Which strain along [0001] under uniaxial stress brings the density of GeSb2Te3Se (R3m) to its target value

The question for this part of the work was at what strain along [0001] under uniaxial stress the density of GeSb2Te3Se (R3m) comes to 6.468 g/cm³, within 0.005 g/cm³. We answered it with PET-MAD-S 1.6 calculations in UPET. The set of settings we were able to run comprises -2.4, -1.2, 0, +1.2 and +2.4 % and nothing else.

The search opened with a run at 0 %, which gave 6.478 g/cm³. The value obtained so far was too high, and since stretching a crystal usually lowers its density, the search moved to +2.4 %, which gave 6.426 g/cm³. The results at 0 % and +2.4 % lie on either side of the target, so we continued at +1.2 %, between them, obtaining 6.452 g/cm³. With the neighbouring settings 0 % and +1.2 % bracketing the target of 6.468 g/cm³ but neither result within the tolerance, the search concluded without success. Of the two, 0 % came nearest, at 6.478 g/cm³. Linear interpolation between them gives an estimate of about +0.5 %.